The question addressed here is which biaxial strain in the (110) plane gives SiC (zinc blende) a density of 3.12 g/cm³, to within 0.01 g/cm³. Runs are carried out with PBEsol+D3 in SIESTA. Runs may be carried out at 0, +0.5, +1 and +1.5 %, and at no other settings.

The first run, at 0 %, gives 3.20 g/cm³. It is known that stretching a crystal usually lowers its density. With the present value too high, the search therefore moves to +1 %, which returns 3.14 g/cm³. The last two points, joined by a straight line, meet the target at around +1.33 %. Taking the nearest available setting, +1.5 %, the result is 3.12 g/cm³. The result is within tolerance, which concludes the search.

The following table sets out all of the runs above, in the order in which they were performed.

```json
[
  {"strain (%)": 0, "density (g/cm³)": 3.20},
  {"strain (%)": 1, "density (g/cm³)": 3.14},
  {"strain (%)": 1.5, "density (g/cm³)": 3.12}
]
```